Here 10 crystals of four elements are searched for a transverse speed of sound of 2.647 km/s, within 0.060 km/s. PET-MAD-S 1.6 runs in UPET 0.3.1 take them one after another.

Earlier calculations give the mean nearest-neighbour distance of each candidate:

| candidate | mean nearest-neighbour distance (Å) |
|---|---|
| AlGaAsN (Pc) | 2.02 |
| Al2GaSbN2 (Cm) | 2.05 |
| PdPtSbAs (P3m1) | 2.67 |
| InBSbAs (R3m) | 2.30 |
| BeCdGe2As4 (I-4) | 2.37 |
| LuZnAgP2 (P3m1) | 2.55 |
| Cd4TeSeS2 (P3m1) | 2.60 |
| TiVSiGe (Pm) | 2.53 |
| AlGa3SbAs3 (Pmm2) | 2.48 |
| MgCd3Se2S2 (P3m1) | 2.55 |

The choice rests on earlier results for crystals of four elements. There, the transverse speed of sound is mostly lower where the mean nearest-neighbour distance is larger. The first candidate is MgCd3Se2S2. Its transverse speed of sound comes out as 1.910 km/s. Below target, so InBSbAs is chosen for its smaller mean nearest-neighbour distance of 2.30 Å. It yields 2.681 km/s. The search ends here, after two runs. This crystal is the one sought.